At what strain along [001] under uniaxial stress does the band gap of HfSeS (P2/m) come to 1.192 eV, within 0.004 eV? To answer this, we ran calculations with HSE06@PBE in GPAW 26.7.0 at a sequence of settings. The structures used here were relaxed beforehand with PBE+D3(BJ). Our runs are restricted to -1, -0.5, 0, +0.5 and +1 %, which means any answer must come from among these points.

We began at 0 % and obtained 1.171 eV.

The result lay too low. To learn which way to move, we ran a second calculation at +1 %, giving 1.212 eV.

A linear estimate from the latest two points places the target at roughly +0.51 %, and the run at the nearest setting, +0.5 %, returned 1.193 eV.

That is close enough to the target of 1.192 eV, and no further runs were needed.

To close this part of the report, the table below sets out each run in the order in which it was made.

```
strain (%),band gap (eV)
0,1.171
1,1.212
0.5,1.193
```